At which biaxial strain in the (0001) plane does the static permittivity of SrCeO3 (P3m1) reach 22.7, within 0.3? We answer this with PBE calculations in VASP. Runs can be carried out only at -3, -2, -1 and 0 %, with no intermediate settings.

Starting from 0 %, the calculation gives 28.1.

The opening run at the edge of the range produced a value that is too high. With one side excluded, the search continues at −2 %, which yields 24.1.

Drawing a straight line through the last two results points to about −2.7 %. The run at −3 %, closest to this, gives 22.7.

The search is complete after three runs, since this value matches the target within the tolerance.